Calculations with Quantum ESPRESSO 7.5 at the LDA level are employed to determine the number of layers at which the ionisation energy of PtS2 (CdI2 type) equals 6.6 eV within 0.1 eV. The crystal structures used here had previously been relaxed with PBE+D3(BJ). Only the settings 1, 2, 3 and 5 layers are accessible to the calculations, which restricts the comparison to these points.

Starting at 2 layers, one obtains 5.7 eV.

Being too low, the value calls for a second run to find the direction, and at 3 layers this yields 5.6 eV.

Reversing direction after a step the wrong way, the search continues at 1 layer and obtains 6.6 eV.

The result is therefore close enough to the target, and the search concluded after three runs.